This record asks which of 14 crystals of the CsCl type has a mean nearest-neighbour distance of 2.939 Å, to within 0.020 Å. The mean nearest-neighbour distance is calculated for one candidate at a time with LDA in GPAW.

Each candidate's mean atomic mass, known in advance, is as follows.

| candidate | mean atomic mass (u) |
|---|---|
| LiHg | 103.8 |
| YRh | 95.9 |
| TaSi | 104.5 |
| YAu | 142.9 |
| NiRu | 79.9 |
| LiPb | 107.1 |
| LaCd | 125.7 |
| CdAu | 154.7 |
| LuZn | 120.2 |
| CoCu | 61.2 |
| AlSb | 74.4 |
| GaAg | 88.8 |
| ScZn | 55.2 |
| AlCo | 43.0 |

For crystals of the CsCl type, earlier results link a higher mean atomic mass to a larger mean nearest-neighbour distance in most cases, so candidates were chosen with this in mind.

1. A first calculation for YAu returns 3.043 Å.
2. To bring the value down, a candidate with a lower mean atomic mass is needed. LuZn, whose mean atomic mass is 120.2 u, gives 2.926 Å.

As this is close enough to the target of 2.939 Å, no further crystals were examined.